Among 12 crystals that contain sulfur, we seek one with a volume per atom of 24.305 Å³ to within 0.200 Å³, calculating the volume per atom with PET-MAD-S 1.6 in UPET 0.3.1 for one candidate at a time.

For each candidate, the mean atomic mass is available in advance and is shown below.

| candidate | structure | mean atomic mass (u) |
|---|---|---|
| Ga2S3 | R-3c | 47.1 |
| GaInCu2S4 | I-4 | 55.0 |
| Sc2PbS4 | Pnma | 60.8 |
| MgPb2SeS2 | Immm | 97.0 |
| Zr2HfPb3S9 | Cmmm | 84.7 |
| YAuS2 | P3m1 | 87.5 |
| ScInAg2S4 | P222_1 | 63.0 |
| AlGaIn2S4 | I-42m | 56.8 |
| TlAgS2 | I-42d | 94.1 |
| Cd5TeS4 | R-3m | 81.8 |
| ZnAlInS4 | R3m | 47.9 |
| Hg4Pb2Te3S3 | P3m1 | 141.3 |

Previous results for crystals that contain sulfur reveal a positive correlation: those with a higher mean atomic mass mostly exhibit a larger volume per atom. This informs the order of evaluation. The initial calculation, for MgPb2SeS2, returns a volume per atom of 24.568 Å³. Since the result lies above the target, the next candidate should have a lower mean atomic mass. The choice is TlAgS2 (94.1 u), giving 25.673 Å³. For TlAgS2, the value departed from the target rather than approaching it, which shows that the mean atomic mass is not the sole factor. Further candidates are considered. With the value too high, a lower mean atomic mass is sought, and Zr2HfPb3S9 (84.7 u) is selected. It returns 25.219 Å³. A straight line through the last two results places the target at a mean atomic mass of about 65.8 u. Of the remaining candidates, ScInAg2S4 (63.0 u) comes closest and gives 24.382 Å³. This crystal thus satisfies the target, and the search ends after four runs in total.